Matching a wanted minimum direct gap within crystals that contain sodium

Which of 10 crystals that contain sodium has a minimum direct gap of 3.3 eV, within 0.2 eV? I worked through them one at a time with mBJ calculations in VASP 6.6.1. The structures were relaxed beforehand with PBEsol, not with the method used for these values. These are the candidates and their mean atomic mass, which I already had.

```
candidate	mean atomic mass (u)
NaLiTa2O6 (R3)	48.8
Na2GaH4ClO4 (P4/nmm)	18.3
NaLaTi2O6 (P4/mmm)	35.4
NaInO2 (R-3m)	42.5
Na4SnO4 (P-1)	30.5
Na2MgSn (P6_3/mmc)	47.2
Na4GeO4 (P-1)	25.4
KNaI2O8 (R-3m)	37.0
Na4PbO4 (P-1)	40.4
NaLiAs2Se4 (Cm)	62.0
```

For crystals that contain sodium, earlier results show that those with a higher mean atomic mass mostly have a smaller minimum direct gap, so I used that to guide the choice.

I began with Na2MgSn. Its minimum direct gap comes out at 0.7 eV.

That is too low. The next candidate has a lower mean atomic mass. It is NaLaTi2O6, at 35.4 u, and it gives 3.3 eV.

So this crystal is the answer, after two runs.